We want to know the strain along [0001] under uniaxial stress for which the volume per atom of CdS (wurtzite) comes to 25.56 Å³ within 0.01 Å³. Calculations with r2SCAN, carried out in VASP, will tell us. The calculations in this exercise can only be run at the following settings: 0, +1, +2 and +3 %.

As a starting point we take 0 %, and the result is 25.47 Å³. Our current result is too low, and we know that stretching a crystal usually gives it more volume. This tells us which side of the range to search, and the next run, with +2 %, gives 25.65 Å³. A straight line through the last two runs reaches the target at about +1.0 %. The nearest available setting is +1 %, and it gives 25.56 Å³. This is close enough to 25.56 Å³, so the answer is +1 %, where we obtain 25.56 Å³. The search took three runs.